This section follows a search through 8 crystals that contain sodium for a heat capacity at 300 K of 23.1 J/(K·mol of atoms), with a tolerance of 0.1 J/(K·mol of atoms), where each candidate was calculated in turn with PET-OMAD-S in UPET.

The following table gathers the volume per atom of the candidates, taken from earlier calculations.

```
candidate      structure  volume per atom (Å³)
Na8Se3S            Pm-3m                  25.2
NaScSe2             R-3m                  22.5
Na2O        antifluorite                  14.2
KNaTe             P4/nmm                  34.1
Na2In2SeS3            Cm                  21.5
K7NaSe4            P-43m                  35.4
Na2In2Se3S            Cm                  23.0
KNa3Br4            Pm-3m                  28.8
```

For crystals that contain sodium, previous results indicate that the heat capacity at 300 K is mostly higher when the volume per atom is larger, and the search made use of this.

The first calculation, for KNaTe, gives a heat capacity at 300 K of 25.3 J/(K·mol of atoms).

Being too high, the result leads to Na2O, a candidate with a smaller volume per atom of 14.2 Å³. Its calculation gives 23.1 J/(K·mol of atoms).

This is the crystal the search was looking for, so no further candidates were examined.